The aim here is to find the strain along [0001] under uniaxial stress that gives WMo2 (CdI2 type) a density of 13.370 g/cm³, within 0.010 g/cm³. I ran the calculations with PBEsol in VASP 6.6.1. Runs can be done at -1.5, 0, +1.5 and +3 % and at no other setting.

At 0 %, the first run gave 13.449 g/cm³.

The current value is too high. Stretching a crystal usually lowers its density, so I chose +1.5 % as the next setting. It gave 13.371 g/cm³. Since this lies within the tolerance, no further runs were needed. The search took two runs in total.